Worked exercise: from a list of 12 crystals of space group I4/mcm, identify one with an elastic constant C11 of 96.2 GPa, give or take 9.0 GPa. The calculations use PET-OMat-S in UPET 0.3.1 and are done one by one. Earlier calculations have provided the mean nearest-neighbour distance for every candidate. These are collected in the following table.

| candidate | mean nearest-neighbour distance (Å) |
|---|---|
| CoGe2 | 2.5204 |
| Th2Cu | 3.0218 |
| PtPb2 | 2.9942 |
| Ta2Pt | 2.6988 |
| Ta2Ni | 2.5655 |
| Al2Pt | 2.6405 |
| In2Pt | 2.8626 |
| InTlTe2 | 3.0594 |
| CuIr2 | 2.4132 |
| CrCdF4 | 2.0878 |
| Th2Ag | 3.1238 |
| AlPd3 | 2.5802 |

For crystals of space group I4/mcm, earlier results indicate that the elastic constant C11 is mostly lower where the mean nearest-neighbour distance is larger. We let this steer the search.

Starting with CoGe2, the calculation gives 255.1 GPa. That is too high, so we turn to a crystal with a larger mean nearest-neighbour distance: PtPb2, whose mean nearest-neighbour distance is 2.9942 Å. It gives 90.5 GPa. This crystal is therefore the one we wanted, found after two runs.